We determine the strain along [0001] under uniaxial stress at which the transverse strain of Mg2Ti3O8 (P6_3mc) reaches 0.30 % within 0.03 %, using PBEsol calculations in Quantum ESPRESSO 7.5. Calculations are available only at the following settings: -1.5, -0.75, +0.75 and +1.5 %.

Starting at +0.75 %, the calculation returns -0.14 %.

The result so far is too low. Given that a crystal that is stretched in one direction usually shrinks across it, -1.5 % is chosen next and yields 0.28 %. This agrees with the target within the tolerance. The search ends after two runs.